The goal: among 11 crystals of space group R-3m, find a maximum zone-centre phonon frequency without LO shift of 223 cm⁻¹. Within 10 cm⁻¹ is fine. The maximum zone-centre phonon frequency without LO shift comes from PBE, run in VASP, candidate by candidate.

Earlier calculations gave the mean nearest-neighbour distance for every candidate. The table lists them.

```json
[
  {"candidate": "Mg4SiGe", "mean nearest-neighbour distance (Å)": 2.76},
  {"candidate": "ZrGeN2", "mean nearest-neighbour distance (Å)": 2.30},
  {"candidate": "InHg", "mean nearest-neighbour distance (Å)": 3.15},
  {"candidate": "BaCdF4", "mean nearest-neighbour distance (Å)": 2.43},
  {"candidate": "InAlN2", "mean nearest-neighbour distance (Å)": 2.16},
  {"candidate": "LuTlO2", "mean nearest-neighbour distance (Å)": 2.44},
  {"candidate": "LiInO2", "mean nearest-neighbour distance (Å)": 2.23},
  {"candidate": "Li4AgCl5", "mean nearest-neighbour distance (Å)": 2.61},
  {"candidate": "K2Sn2O3", "mean nearest-neighbour distance (Å)": 2.35},
  {"candidate": "BaMgSe2", "mean nearest-neighbour distance (Å)": 2.97},
  {"candidate": "InBiN2", "mean nearest-neighbour distance (Å)": 2.43}
]
```

In crystals of space group R-3m, earlier results link the two the other way round. A larger mean nearest-neighbour distance mostly means a lower maximum zone-centre phonon frequency without LO shift. We let that steer the choice.

For InAlN2, the maximum zone-centre phonon frequency without LO shift is 590 cm⁻¹. That's our starting point.

That's above the target. We go for a larger mean nearest-neighbour distance: Mg4SiGe, with 2.76 Å. Result: 279 cm⁻¹.

Linear estimate: a mean nearest-neighbour distance of about 2.87 Å. Closest remaining: BaMgSe2, at 2.97 Å. Value: 227 cm⁻¹.

That is close enough to 223 cm⁻¹. We are done after three runs.